## Which of the crystals of three elements comes closest to a target effective hole mass

The question is which of 9 crystals of three elements has an effective hole mass of 1.0 mₑ, within 0.1 mₑ. The effective hole mass is calculated with PBE+D3 in GPAW, one candidate at a time. For the structures themselves, a prior relaxation with r2SCAN was used.

Earlier calculations give the minimum direct gap of every candidate, listed below.

<table>
<tr><th>candidate</th><th>structure</th><th>minimum direct gap (eV)</th></tr>
<tr><td>LiCuCl2</td><td>R-3m</td><td>1.7</td></tr>
<tr><td>AlPO4</td><td>I-4</td><td>5.9</td></tr>
<tr><td>Al3SbAs2</td><td>P3m1</td><td>0.6</td></tr>
<tr><td>GaAlSb2</td><td>Pmc2_1</td><td>0.5</td></tr>
<tr><td>LiAuCl2</td><td>R-3m</td><td>1.4</td></tr>
<tr><td>LiAgCl2</td><td>R-3m</td><td>2.9</td></tr>
<tr><td>Cd5HgS6</td><td>Cm</td><td>0.8</td></tr>
<tr><td>MgCd5S6</td><td>Cm</td><td>1.4</td></tr>
<tr><td>ZnCd5S6</td><td>Cm</td><td>1.2</td></tr>
</table>

Earlier results for crystals of three elements show that those with a larger minimum direct gap mostly have a larger effective hole mass, which helps guide the choice.

I began with Cd5HgS6 and got an effective hole mass of 0.2 mₑ. Too low. Moving to a larger minimum direct gap, the next candidate is LiCuCl2 at 1.7 eV, giving 2.1 mₑ. Drawing a straight line through the last two points, the target sits near a minimum direct gap of 1.2 eV. The closest remaining candidate is ZnCd5S6 at 1.2 eV, which gives 0.3 mₑ. That is too low, so a crystal with a larger minimum direct gap comes next: LiAuCl2, whose minimum direct gap is 1.4 eV. It gives 1.0 mₑ. With that, the search is over, since this crystal meets the target within tolerance.